Target effective electron mass in crystals that contain aluminium

Task: find which of 14 crystals that contain aluminium has an effective electron mass of 0.53 mₑ, within 0.03 mₑ. Effective electron mass calculated one candidate at a time with r2SCAN in VASP 6.6.1. Candidates with their band gap, as calculated before:

| candidate | band gap (eV) |
|---|---|
| AlGaTlP3 (P3m1) | 0.90 |
| YAlGa2N4 (I-4m2) | 0.91 |
| ScAlIn2O6 (P-6m2) | 2.82 |
| Al3SbAs2 (Imm2) | 1.35 |
| Al4SeCN2 (I-42m) | 0.86 |
| AlAgSeS (Cc) | 2.11 |
| La2AlInO6 (R-3) | 4.90 |
| LiAlC2O6 (R-3) | 5.40 |
| AlIn2SbAs2 (I-4m2) | 0.45 |
| Y2Sc3Al2InN8 (Pmm2) | 1.11 |
| ScAl2GaS6 (R3) | 1.86 |
| Al2GaInSb4 (P-42m) | 0.60 |
| YScAl2N4 (Pmmm) | 1.23 |
| AlCuTeS (P-4) | 1.63 |

Guide for the search: in earlier results for crystals that contain aluminium, effective electron mass mostly rises with band gap, a larger band gap going with a larger effective electron mass.

Start with Al3SbAs2: 0.33 mₑ.

Below target, so larger band gap next: ScAl2GaS6, band gap 1.86 eV, gives 0.53 mₑ.

This is the crystal sought. Search closed.